# Tuning the maximum zone-centre vibration frequency of Li2Se (antifluorite) by share of Li replaced by Na

Task: find the share of Li replaced by Na at which Li2Se (antifluorite) has a maximum zone-centre vibration frequency of 333 cm⁻¹ (tolerance 10 cm⁻¹). Method: PBEsol, in VASP 6.6.1. Restriction: the setting is limited to 0, 12.5, 50, 87.5 and 100 %.

The first run is at 12.5 % and gives 432 cm⁻¹. Since the value is too high and one run cannot show the direction, the next run is at 0 %. It gives 461 cm⁻¹.

The linear estimate is about 55 %, and the nearest setting available is 50 %. It gives 334 cm⁻¹. That meets the target of 333 cm⁻¹ within the tolerance, so no further run is needed.